This search goes through 13 crystals of three elements to find one with a band gap of 0.49 eV, within 0.10 eV. The band gap is calculated for one candidate at a time, using r2SCAN+rVV10 in VASP 6.6.1. We relaxed the structures with PBEsol first and then ran the calculations on them. Here are the candidates with their known mean atomic mass:

| candidate | mean atomic mass (u) |
|---|---|
| Zr3HfSe8 (P-43m) | 90.33 |
| Hf3CN2 (I4/mmm) | 95.92 |
| HfTiO4 (P-4m2) | 48.39 |
| HfVO4 (Pmn2_1) | 48.90 |
| Al5RuW2 (P4/mmm) | 75.46 |
| GaIn3Se4 (I422) | 91.26 |
| Ca3In2As4 (Pnnm) | 72.17 |
| ZrTiSi2 (P2_1/m) | 48.82 |
| ZrTi3O8 (Cm) | 30.23 |
| Zn2CdO3 (Cm) | 48.53 |
| Al2Ge2O7 (C2/c) | 28.29 |
| Si2Ge7Sn (Imm2) | 68.33 |
| LaRu3B2 (P6/mmm) | 77.29 |

For crystals of three elements, earlier results suggest that the mean atomic mass and the band gap tend to move in opposite directions: a higher mean atomic mass mostly means a smaller band gap. That guides which candidate to try.

We start with LaRu3B2, which gives 0.00 eV.

To bring the value up, we choose a crystal with a lower mean atomic mass, namely Si2Ge7Sn (68.33 u). The result is 0.44 eV.

So this crystal matches within the tolerance, and the search stops here.